The task is to find the strain along [110] under uniaxial stress at which K2SrNiN6O12 (Fm-3) has a volume per atom of 13.499 Å³, to within 0.010 Å³. The calculations use PET-OMat-S+D3(BJ) in UPET 0.3.1. Only the following settings are available for runs: -1.5, 0, +1.5 and +3 %.

At 0 %, the starting point, the result is 13.414 Å³. Our current result is too low. We know that stretching a crystal usually gives it more volume, and this tells us to move to +1.5 %. There the value is 13.494 Å³. We have reached the target of 13.499 Å³ within the tolerance, which ends the search.